# Screening crystals that contain yttrium by maximum zone-centre phonon frequency without LO shift

Which of these 12 crystals that contain yttrium has a maximum zone-centre phonon frequency without LO shift of 197.89 cm⁻¹, within 20.00 cm⁻¹? We find out by running PET-OMat-S in UPET on one candidate at a time. The table below collects the bulk modulus of each candidate, as earlier calculations give it.

| candidate | structure | bulk modulus (GPa) |
|---|---|---|
| YSc4N5 | C2/m | 181.90 |
| YScGaInN4 | P2/m | 158.97 |
| YSc2In2N5 | R3m | 169.25 |
| SrY2Si2 | P4mm | 29.14 |
| Y2MnFeO6 | P-6m2 | 155.89 |
| Y3Ag4 | R-3 | 65.44 |
| LiY2MgNi | Cmmm | 37.48 |
| YAs | rock salt | 73.68 |
| YIrC2 | Amm2 | 169.98 |
| YCdPt | I4mm | 84.28 |
| YTa3Mn3Ge6 | P6mm | 125.08 |
| YAg | CsCl type | 63.91 |

For crystals that contain yttrium, earlier results tell us something useful: when the bulk modulus is higher, the maximum zone-centre phonon frequency without LO shift is mostly higher too. So we let the bulk modulus steer the search.

We begin with YAs and get 164.52 cm⁻¹. Since we're below the target, we try YCdPt, with its higher bulk modulus of 84.28 GPa. It gives 194.88 cm⁻¹. That is the one we want, so we stop the search after two runs.